At which biaxial strain in the (100) plane does the minimum optical phonon frequency of Y2ScInN4 (C2/m) come to 96 cm⁻¹, within 1 cm⁻¹? Calculations with PBE, run in VASP, are used to find out. Results can only be obtained for -1, 0, +1 and +2 %.

The first run, at 0 %, gives 105 cm⁻¹.

Too high, but with only one point the direction is unclear. A second run at +1 % gives 102 cm⁻¹.

This moved towards the target but fell short. A run further on, at +2 %, gives 96 cm⁻¹.

That is close enough to the target of 96 cm⁻¹, and the search stops after three runs.